A target maximum atomic spin moment among films with (111) faces

The search covers 12 films with (111) faces. For each candidate, the unnamed code calculates the maximum atomic spin moment with PBEsol. The target is 3.89 μB, with a tolerance of 0.10 μB. Earlier calculations give the mean nearest-neighbour distance for every candidate. They are listed below.

```
candidate       crystal structure                    film  mean nearest-neighbour distance (Å)
Ni6CuAg(111)                    –  8 Å, Ag at the surface                               2.4279
MnPt3(111)             Cu3Au type                   6.7 Å                               2.7110
Fe2Ni3Pd3(111)                  –  8 Å, Pd at the surface                               2.4440
GdScPt6(111)                    –  9 Å, Sc at the surface                               2.7879
VNi2Si3(111)                    –  12 Å, V at the surface                               2.2992
Ti2Co3Rh3(111)                  –  8 Å, Rh at the surface                               2.4763
Mo3Se2O4(111)                   –  8 Å, Se at the surface                               2.1899
MnBe3(111)             Cu3Au type                   7.4 Å                               2.1845
NbMnPt6(111)                    –  9 Å, Nb at the surface                               2.6792
Ni6CuPt(111)                    –  8 Å, Pt at the surface                               2.4534
AlFe3(111)             Cu3Au type                  10.4 Å                               2.4848
CeB6(111)                   Pm-3m                   7.1 Å                               1.7978
```

In earlier results for films with (111) faces, the mean nearest-neighbour distance and the maximum atomic spin moment mostly rise together. Candidates with a larger mean nearest-neighbour distance are therefore expected to have a larger maximum atomic spin moment. This guides the choice.

The first candidate is GdScPt6(111). Its maximum atomic spin moment comes out as 6.90 μB.

The result lies above the target. The search moves to a smaller mean nearest-neighbour distance. The next candidate is Fe2Ni3Pd3(111), with 2.4440 Å. It yields 2.93 μB.

A straight line through the last two results puts the target at a mean nearest-neighbour distance of about 2.5272 Å. Among the remaining candidates, AlFe3(111) comes nearest, at 2.4848 Å. It gives 2.26 μB.

AlFe3(111) breaks the expected tendency. Its result is further from the target than before. The mean nearest-neighbour distance is therefore not the only factor. Since the value is too low, the next crystal needs a larger mean nearest-neighbour distance. MnPt3(111) has a mean nearest-neighbour distance of 2.7110 Å. Its calculated value is 3.94 μB.

This crystal meets the tolerance. The search among candidates is complete.